revPBE calculations in Quantum ESPRESSO, one candidate at a time, are used to find which of 10 crystals that contain bismuth reaches a minimum direct gap of 0.48 eV within 0.08 eV. Structures were relaxed beforehand with PBE. Already known for all candidates is the mean atomic mass, shown below.

<table>
<tr><th>candidate</th><th>mean atomic mass (u)</th></tr>
<tr><td>TaPb2BiO6 (Amm2)</td><td>90.0</td></tr>
<tr><td>Bi4PClO4 (C2/m)</td><td>96.6</td></tr>
<tr><td>LaAl2BiO6 (I-42m)</td><td>49.8</td></tr>
<tr><td>La2InBiO6 (P-6m2)</td><td>69.8</td></tr>
<tr><td>LaScBi2O6 (R3)</td><td>69.8</td></tr>
<tr><td>La2AlBiO6 (P-6m2)</td><td>61.0</td></tr>
<tr><td>RbBiF6 (R-3)</td><td>51.1</td></tr>
<tr><td>NaBiS2 (R-3m)</td><td>74.0</td></tr>
<tr><td>TaPb2BiO6 (Fm-3m)</td><td>90.0</td></tr>
<tr><td>ScBiO3 (R3c)</td><td>60.4</td></tr>
</table>

Earlier results show that crystals that contain bismuth with a higher mean atomic mass mostly have a smaller minimum direct gap. The selection follows this trend.

We start with NaBiS2, whose minimum direct gap comes out as 1.70 eV. To lower the result, the next candidate has a higher mean atomic mass: Bi4PClO4 at 96.6 u, yielding 0.52 eV. This crystal fulfils the requirement, and the search is complete after two runs.